### Finding the biaxial strain in the (010) plane at which LiAgP2S6 (C2) reaches a wanted effective electron mass

At which biaxial strain in the (010) plane does the effective electron mass of LiAgP2S6 (C2) reach 1.78 mₑ, within 0.01 mₑ? We answer this with PW91 calculations in VASP 6.6.1. We used structures previously relaxed at the PBEsol level. Runs can be performed at -1.5, -1, -0.5 and 0 %, but not at any intermediate setting.

Starting at 0 %, we obtain 1.65 mₑ.

Starting from an extreme setting, the first result came out too low. This leaves the settings on one side only, and the next run, with -1 %, yields 1.79 mₑ.

This is within the tolerance, so the search ends here after two runs.